The lattice parameter c of Li2SnO3 (Cmc2_1) was to be brought to 5.8161 Å, within 0.0600 Å, by choosing the share of O replaced by S. Each run used PBEsol in VASP. Runs were possible only at 0, 16.7, 66.7, 83.3 and 100 %.

The first run, at 0 %, gave 5.0883 Å.

Run 1, at the end of the range, fell short of the target. The search therefore continued on the one remaining side with 16.7 %, which gave 5.3549 Å.

A straight line through the last two runs reached the target at about 46 %. The nearest available setting, 66.7 %, gave 5.8521 Å.

That met the target of 5.8161 Å within the tolerance, which closed the search.